Using PBEsol in VASP 6.6.1, we look for the strain along [100] under uniaxial stress that brings the density of RbTiCuN2 (P-4m2) to 4.59 g/cm³, within 0.01 g/cm³. The runs can only be made at the following settings: -3, -1.5, 0, +1.5 and +3 %.

We start at 0 %. This gives 4.56 g/cm³. At this point the value is too low. It is known that stretching a crystal usually lowers its density, so the search moves to -3 %. The result there is 4.63 g/cm³.

Following a straight line through the last two points, the target should lie near -1.3 %. So the next run is at -1.5 %, the closest setting, and gives 4.59 g/cm³. Since this is close enough to 4.59 g/cm³, the search is complete.